The question is at which share of Y replaced by Zr the Young's modulus of YB2 (P6/mmm) reaches 452.23 GPa, within 9.00 GPa. We answer it with PBEsol calculations in VASP. We can only run the calculation at a fixed set of settings, namely 0, 25, 50, 75 and 100 %.

The first run, at 100 %, gives 549.31 GPa.
So the opening run was at the edge of the range, and it gave too high a value. There is no room to go further out, which means every remaining candidate is on one side. We take 75 % next and get 508.46 GPa.
If we draw a straight line through the last two runs, it reaches the target at about 41 %. The nearest setting we can use is 50 %, and that gives 456.16 GPa.
That is within the tolerance, so the search ends here, after three runs.

Here are all the runs described above, in the order they were made.

```
share replaced (%)  Young's modulus (GPa)
100                                549.31
75                                 508.46
50                                 456.16
```